Target: a mean nearest-neighbour distance of 1.7183 Å for V2MoO8 (Cmm2), tolerance 0.0005 Å. Variable: strain along [100] under uniaxial stress. Calculations: PET-MAD-S 1.6 in UPET. Only the settings -1.5, -0.75, 0, +0.75 and +1.5 % can be run.

At -0.75 %, the first result is 1.7125 Å. Stretching a crystal usually moves its atoms apart. With the value too low, this points to 0 % as the next setting. Result: 1.7148 Å. The last step went in the right direction but not far enough. The next run is at +0.75 %, further on. It gives 1.7173 Å. The result moved toward the target but did not reach it, so the search continues to +1.5 %, which gives 1.7199 Å. The results for the adjacent settings +0.75 % and +1.5 % enclose 1.7183 Å, yet each lies outside the tolerance. The closest result belongs to +0.75 % and amounts to 1.7173 Å. Joining the two results by a straight line gives an estimate of about +1.04 % for the target.